Setting strain along [1-100] under uniaxial stress so that Sn4As3 (R-3m) has the wanted volume per atom

Which strain along [1-100] under uniaxial stress gives Sn4As3 (R-3m) a volume per atom of 25.683 Å³, within 0.020 Å³? Each run is a PET-MAD-S 1.6 calculation in UPET. Calculations can be done at 0, +1.2, +2.4 and +3.6 % only.

Run 1 at 0 % yields 25.585 Å³.

The last result is too low, and stretching a crystal usually gives it more volume. The next run therefore uses +1.2 % and gives 25.694 Å³.

Within tolerance at +1.2 % (25.694 Å³). Total: two runs.

Exactly 25.683 Å³ corresponds to about +1.08 %, by interpolation.